I used PBEsol in VASP 6.6.1 to find which of 11 crystals that contain indium reaches an estimated Vickers hardness of 3.4 GPa. The tolerance was 0.1 GPa, and each run covered one candidate.

The volume per atom of every candidate is already known from earlier calculations. I have listed them below.

| candidate | structure | volume per atom (Å³) |
|---|---|---|
| Al2In2AsP3 | Pm | 23.471 |
| AlGa4InP6 | R3 | 20.948 |
| AlIn5P6 | Pmm2 | 24.475 |
| AlInAsP | Pmm2 | 24.024 |
| AlGaInN3 | P2_1 | 12.228 |
| Ga3InP4 | P-43m | 21.347 |
| Al3InSb4 | R3m | 30.598 |
| Al2In2Sb3P | Pmm2 | 29.291 |
| GaIn2Sb3 | P3m1 | 32.633 |
| Ga2InP3 | P3m1 | 21.804 |
| Ga2In2SbAs3 | R3m | 26.931 |

Earlier results tell us something about crystals that contain indium. When the volume per atom is larger, the estimated Vickers hardness is mostly lower. I relied on that. The search began with Al3InSb4. That gives 4.0 GPa. The result is above the target. I moved to a crystal with a larger volume per atom, GaIn2Sb3 with 32.633 Å³. It comes out at 3.4 GPa. So this is the crystal that meets 3.4 GPa.